The question is at which biaxial strain in the (10-10) plane the volume per atom of InAs (wurtzite) reaches 28.58 Å³, within 0.04 Å³. I answer it with SCAN+rVV10 calculations in VASP. The set of settings I can compute is fixed to -0.8, 0, +0.8 and +1.6 %, and no other setting can be checked.

At -0.8 %, the first calculation yields 27.78 Å³. The result so far is too low. Since stretching a crystal usually gives it more volume, I move to +0.8 %, which gives 28.35 Å³.

A straight line through the last two runs reaches the target at about +1.45 %. The nearest available setting is +1.6 %, which gives 28.58 Å³. This is close enough to 28.58 Å³, so no further run is needed.

I list the complete sequence of runs below, in the order in which I performed them.

```
strain (%)	volume per atom (Å³)
-0.8	27.78
0.8	28.35
1.6	28.58
```